The search is among 12 crystals that contain boron. The target is a band gap of 2.20 eV, within 0.20 eV. Calculations are made singly, with HSE06 in VASP. The crystal structures were relaxed beforehand with rVV10. This is a different method. The table below gives the known mean atomic mass of every candidate.

```
candidate  structure  mean atomic mass (u)
AlB2AsN2          Cm                  25.3
BN              Fmm2                  12.4
InBN2          P-6m2                  38.4
AlB2SbN2          Cm                  33.1
AlB2PN2           Cm                  17.9
AlB3N4          Amm2                  14.4
AlBN2          P-6m2                  16.5
B2SbN          P-6m2                  39.3
B2AsN          P-6m2                  27.6
BSbN2          P-6m2                  40.1
BAs             Fmm2                  42.9
BP          P6_3/mmc                  20.9
```

It has been found for crystals that contain boron that, where the mean atomic mass is higher, the band gap is mostly smaller. This guides the search.

For AlB2SbN2, taken first, a band gap of 0.72 eV is found. The result is too low. A lower mean atomic mass is therefore sought. AlB2AsN2 is chosen (25.3 u), and it gives 2.02 eV. This crystal is accordingly the one looked for, and no further crystals are examined.